# Adjusting pressure to reach a target volume per atom in ScAl2Ga3N6 (P3m1)

The question is: what pressure brings the volume per atom of ScAl2Ga3N6 (P3m1) to 11.28 Å³, to within 0.02 Å³? The calculations use PBEsol in VASP 6.6.1. Only the following settings can be used in a run: 0, 2, 4 and 8 GPa.

Run 1 is at 0 GPa and gives 11.53 Å³. At this point the result is too high. It is known that pressure lowers the volume per atom. Applying this, the next setting is 4 GPa, and the run gives 11.29 Å³. The result meets the target of 11.28 Å³ within the tolerance. The search stops here.